## Adjusting thickness of a film with (10-10) faces to reach a target ionisation energy in MgO (wurtzite)

This section finds the thickness of a film with (10-10) faces at which the ionisation energy of MgO (wurtzite) comes to 5.470 eV, within 0.002 eV, using calculations with PBEsol in VASP. Calculations are available only at 5.7, 8.6, 11.4 and 14.3 Å.

The first run, at 14.3 Å, gives 5.464 eV.

At the first setting, which lies at the edge of the range, the value was too low. The search continues on the only side left, with 11.4 Å, and the result is 5.470 eV. This meets the target of 5.470 eV within the tolerance, which ends the search.